Here the search runs over 12 films with (11-20) faces. The aim is a surface energy of 1.60 J/m², within 0.06 J/m², and each candidate is calculated separately with PET-OMat-S in UPET. We begin from the mean nearest-neighbour distance of the candidates, available from earlier calculations and listed below.

```
candidate	crystal structure	film	mean nearest-neighbour distance (Å)
Pb5SeS4(11-20)	R-3m	6.3 Å	2.73
NiPtRu2(11-20)	P3m1	4.0 Å	2.47
MnFeTe2(11-20)	P-3m1	6.2 Å	2.58
SiGe2Pb(11-20)	P3m1	4.2 Å	2.53
Ga4InAs5(11-20)	R3m	8.1 Å	2.49
SrZrBi2(11-20)	R-3m	8.6 Å	3.02
GdInN2(11-20)	R-3m	5.2 Å	2.29
Al3NiPt(11-20)	P3m1	4.1 Å	2.48
ZrTiN2(11-20)	P-6m2	4.6 Å	2.01
InAgAu3(11-20)	P3m1	6.9 Å	2.79
Al2GaIn2Sb5(11-20)	R3m	6.8 Å	2.74
HfZnO3(11-20)	R3c	7.9 Å	1.98
```

Earlier results for films with (11-20) faces show that those with a larger mean nearest-neighbour distance mostly have a lower surface energy. This guides the choice of the next candidate. For SiGe2Pb(11-20), the first candidate, the calculation gives a surface energy of 0.55 J/m². This is too low, so the next candidate should have a smaller mean nearest-neighbour distance: ZrTiN2(11-20), with a mean nearest-neighbour distance of 2.01 Å. It gives 2.10 J/m². A straight line through the last two points meets the target at a mean nearest-neighbour distance of about 2.18 Å. The nearest candidate left, GdInN2(11-20) with 2.29 Å, gives 1.63 J/m². Its result lies within the tolerance of the target, so this is the crystal sought, found after three runs.